To find where the minimum direct gap of Mg2Zn3O5 (Imm2) equals 1.356 eV within 0.004 eV, we vary the strain along [100] under uniaxial stress and calculate each setting with PBEsol in VASP. We compute this quantity only at -2, -1, 0, +1 and +2 %.

A first calculation at -2 % gives 1.316 eV.

The search starts at one end of the range, where the value turns out too low. The remaining settings all lie on one side, and the run with 0 % returns 1.356 eV.

This result lies within the tolerance, and the search ends.